At which biaxial strain in the (001) plane does the density of CsAuBr3 (I4/mmm) come to 5.55 g/cm³, within 0.01 g/cm³? We answer this with calculations using r2SCAN in VASP. Only the settings -2.4, -1.6, -0.8 and 0 % were available for the calculations.

At 0 %, the first calculation gives 5.42 g/cm³.
The value so far is too low. Since stretching a crystal usually lowers its density, the next setting should lie on the side that corrects this, so we try −1.6 %, which gives 5.57 g/cm³.
The runs at −1.6 % and 0 % lie on either side of the target, so we go to −0.8 % between them, which gives 5.50 g/cm³.
The results for −1.6 % and −0.8 %, two neighbouring settings, bracket the target of 5.55 g/cm³, but each lies outside the tolerance. The nearest is the one for −1.6 %, which gives 5.57 g/cm³. A straight line between the two results crosses the target at about −1.37 %.

The table below lists all the runs described above, in the order in which they were made.

<table>
<tr><th>strain (%)</th><th>density (g/cm³)</th></tr>
<tr><td>0</td><td>5.42</td></tr>
<tr><td>−1.6</td><td>5.57</td></tr>
<tr><td>−0.8</td><td>5.50</td></tr>
</table>